This search looks for the share of Sn replaced by Si that gives YMn6Ge2Sn4 (P6/mmm) a volume per atom of 16.887 Å³, with a tolerance of 0.200 Å³. All runs use MACE-MPA-0 in MACE 0.3.16. Runs are available only at 0, 25, 50, 75 and 100 %.

A first calculation at 75 % yields 14.599 Å³. Too low, but the direction is not yet known, so the next run is at 50 %. It gives 15.391 Å³. A linear estimate from the last two results puts the target near 3 %. The closest setting is 0 %, which gives 16.971 Å³. This meets the target of 16.887 Å³ within the tolerance, and the search stops after three runs.